The question is at which biaxial strain in the (001) plane the band gap of Ga2O3 (C2/m) comes to 3.125 eV to within 0.020 eV. It is answered by calculations with r2SCAN+D3(BJ)-ATM in the unnamed code. The crystal structures had been relaxed beforehand with r2SCAN. No setting other than -2, -1, 0, +1 and +2 % can be used in the runs.

Run 1, at 0 %, gives 3.022 eV. Too low. To learn which direction raises it, the next run is at -1 %, which gives 3.121 eV. The value is within the tolerance, which ends the search after two runs.